Screening crystals of four elements for a target transverse speed of sound

The question here is which of 11 crystals of four elements has a transverse speed of sound of 2.862 km/s, to within 0.010 km/s. I calculated the transverse speed of sound of the candidates one after another with MEAM, using LAMMPS 22 Jul 2025.

For all candidates the mean atomic mass is available beforehand. I list it in the following table.

```
candidate,structure,mean atomic mass (u)
MnFeCoNi,P2/m,57.1
MnFeCo3Ni3,R-3m,58.0
MnFe2Co2Ni7,P-4m2,57.9
MnFeCoNi2,Pm,57.4
Mn2FeCo3Ni6,Pmm2,57.9
MnFe2Co2Ni7,P2/m,57.9
MnFeCoNi2,Pc,57.4
Mn5Fe4Co6Ni,Fmmm,56.9
MnFeCo3Ni3,P4mm,58.0
MnFe4Co6Ni5,Fmmm,57.8
CrFe2Co2Ni7,P-4m2,57.7
```

Among crystals of four elements, a higher mean atomic mass has in earlier calculations mostly gone together with a higher transverse speed of sound, and I relied on this to choose the next candidate.

My first calculation was for MnFeCoNi, giving 2.800 km/s. That is too low. Moving to a higher mean atomic mass, I calculated MnFeCoNi2 (Pm), whose mean atomic mass is 57.4 u, and found 2.857 km/s. This agrees with 2.862 km/s within the tolerance, so no further candidates needed to be examined.